At which biaxial strain in the (10-10) plane does the maximum zone-centre phonon frequency without LO shift of ZnHgTeSe (R3m) come to 186.58 cm⁻¹, within 0.70 cm⁻¹? Calculations with LDA in CP2K answer this. The settings that can be run are -3, -2, -1 and 0 %, and nothing in between.

Starting at 0 %, the result is 182.02 cm⁻¹. Since the starting setting was an extreme one and its result came out too low, the search can only move in one direction. Trying -1 % gives 186.82 cm⁻¹. This result lies within the tolerance, and the search ends here.